Sifting through crystals that contain silicon for a given minimum direct gap

Which of 10 crystals that contain silicon has a minimum direct gap of 4.6 eV, within 0.2 eV? Calculations with rSCAN in VASP, one candidate at a time, can find out.

For every candidate, the mean atomic mass is known in advance, as follows.

| candidate | mean atomic mass (u) |
|---|---|
| HgSiPN (P3m1) | 68.41 |
| SiO2 (fluorite) | 20.03 |
| Hf3Si5C8 (P-4) | 48.25 |
| Si3N4 (I-43d) | 20.04 |
| Mg2In2CdSiO8 (Cm) | 39.05 |
| TiSiO4 (Cmc2_1) | 23.32 |
| Si2GeSnO8 (Pmmm) | 31.29 |
| SiC3 (P-4m2) | 16.03 |
| VIrSi (half-Heusler) | 90.42 |
| SiN2 (Pa-3) | 18.70 |

For crystals that contain silicon, earlier calculations suggest that the minimum direct gap is mostly smaller when the mean atomic mass is higher. The choice of candidates follows that trend.

To begin, Si3N4 is calculated. Its minimum direct gap is 4.9 eV.

Too high, then. Next is TiSiO4, whose mean atomic mass of 23.32 u is higher, and it yields 4.6 eV.

This crystal fits, and the search ends here.